At which strain along [110] under uniaxial stress does the volume per atom of MgZn3Te4 (I-42m) reach 29.629 Å³, within 0.010 Å³? We answer this with PET-MAD-S 1.6 calculations in UPET. Runs can be carried out only at -0.8, 0, +0.8 and +1.6 %, with no intermediate settings.

We start at 0 % and obtain 29.730 Å³.

-0.8 % is chosen next because the value is too high and stretching a crystal usually gives it more volume. This run gives 29.632 Å³.

No further adjustment is required, as this result meets the tolerance.